Using r2SCAN in VASP, we search for the biaxial strain in the (10-10) plane at which the band gap of ZnHgSe2 (P3m1) comes to 0.245 eV, allowing a deviation of 0.002 eV. The calculations cover only the settings -1.6, -0.8, 0 and +0.8 %.

The first run, at −1.6 %, gives 0.257 eV.
An extreme setting starts the search, and its result exceeds the target. This leaves candidates on one side only. Among them, −0.8 % comes next and gives 0.249 eV.
Still short of the target after a step in the right direction, we go on to +0.8 % and obtain 0.176 eV.
With the target enclosed by the runs at −0.8 % and +0.8 %, we choose 0 % in between. It yields 0.238 eV.
Between the neighbouring settings −0.8 % and 0 % the result passes the target of 0.245 eV, but neither of them lands within the tolerance. The nearest result belongs to −0.8 % and equals 0.249 eV. A straight line through both results meets the target at roughly −0.51 %.

The table below collects the runs just described and keeps the order in which they were carried out.

| strain (%) | band gap (eV) |
|---|---|
| −1.6 | 0.257 |
| −0.8 | 0.249 |
| 0.8 | 0.176 |
| 0 | 0.238 |